The question is which biaxial strain in the (001) plane gives ZrW2 (cubic Laves) a volume per atom of 18.076 Å³, with a tolerance of 0.030 Å³. PW91 calculations in SIESTA settle it. The available settings are -3.6, -2.4, -1.2 and 0 %. No other setting can be run.

At 0 %, the first calculation gives 18.694 Å³. It is known that stretching a crystal usually gives it more volume. Because the current value is too high, the next run used -1.2 % and obtained 18.488 Å³. A straight line through the last two runs reaches the target at about -3.6 %. The nearest available setting, -3.6 %, gives 18.079 Å³. Since the result is within the tolerance, the search ends.

Taken together, the runs form the sequence shown in the table below, from first to last.

```
strain (%)  volume per atom (Å³)
0                         18.694
-1.2                      18.488
-3.6                      18.079
```